### Searching among crystals that contain zinc for a wanted mean nearest-neighbour distance

Here we search 12 crystals that contain zinc for one with a mean nearest-neighbour distance of 1.95 Å, with a tolerance of 0.04 Å. Each step is an HSE06 calculation in the unnamed plane-wave code for a single candidate. The table below gives the mean atomic mass of each candidate, which we know beforehand.

```
candidate            mean atomic mass (u)
ZnN (zinc blende)                    39.7
Mg2Zn2HgSe5 (I-4m2)                  77.5
ZnGeSe3 (R-3)                        75.0
ZnCu2SiS4 (Pmn2_1)                   43.6
Y3Zn2Ag (P4/mmm)                     84.2
ZnSnO3 (R-3)                         46.4
CaZn5Te6 (P-31m)                     94.4
Zn2CdCo6Si3 (Cmmm)                   56.8
ZnSe (zinc blende)                   72.2
Zn4BeTe2Se3 (Imm2)                   76.3
Zn2GaAgSe4 (I-42m)                   78.0
MgZnO2 (P3m1)                        30.4
```

When we look at earlier results for crystals that contain zinc, a higher mean atomic mass tends to go with a larger mean nearest-neighbour distance. That gives us a sensible way to choose.

The first candidate is Zn2CdCo6Si3, and its mean nearest-neighbour distance comes out as 2.37 Å. Too high. The next candidate should have a lower mean atomic mass, so we take MgZnO2, at 30.4 u, and get 1.97 Å. This is within the tolerance of the target, so this crystal is the one we were looking for.